## Matching a wanted volume per atom within crystals that contain thallium

I looked for a crystal among 9 crystals that contain thallium whose volume per atom is 28.31 Å³ to within 0.50 Å³, computing one at a time with r2SCAN in the unnamed plane-wave code.

For all candidates the mean atomic mass is known already:

```
candidate,structure,mean atomic mass (u)
TlI,CsCl type,166
TlCl,CsCl type,120
KRb2TlF6,Fm-3m,53
TlBr3,Cu3Au type,111
Tl2Br,cubic Laves,163
TlPbF3,cubic perovskite,94
TlAgS2,P-4m2,94
TlBr,CsCl type,142
YbTl2ClO4,P4/mmm,85
```

Earlier results for crystals that contain thallium show that a higher mean atomic mass mostly goes with a larger volume per atom, which guides the choice here. Starting with TlBr: 31.91 Å³. Above the target. A lower mean atomic mass is tried with TlCl (120 u), which gives 28.27 Å³. It matches 28.31 Å³, which ends the search after two runs.